Target: a mean nearest-neighbour distance of 2.2363 Å for Cs2Al2SO3 (R-3m), within 0.0020 Å, reached by adjusting the biaxial strain in the (0001) plane. Method: MACE-MPA-0, in MACE. Calculations are available only at the following settings: -0.75, 0, +0.75 and +1.5 %.

The first run, at +0.75 %, gives 2.2560 Å. The present result is too high, and stretching a crystal usually moves its atoms apart. This points to 0 % as the next setting. There the value comes out at 2.2460 Å.

A straight line through the last two runs reaches the target at about −0.73 %. The nearest available setting is −0.75 %, which gives 2.2362 Å. The result lies close enough to the target of 2.2363 Å, and the search stops after three runs.